### Finding the biaxial strain in the (0001) plane at which TaMoSe2S2 (P-6m2) reaches a target density

We want the biaxial strain in the (0001) plane at which TaMoSe2S2 (P-6m2) has a density of 7.16 g/cm³. A tolerance of 0.03 g/cm³ is allowed. The runs use PBE+D3(BJ) in VASP. Only -2.4, -1.2, 0, +1.2 and +2.4 % can be used as settings.

We start at −2.4 %. The result is 7.48 g/cm³. We try 0 % next, because the value is too high and stretching a crystal usually lowers its density. The run gives 7.18 g/cm³. This meets the target of 7.16 g/cm³. The search took two runs.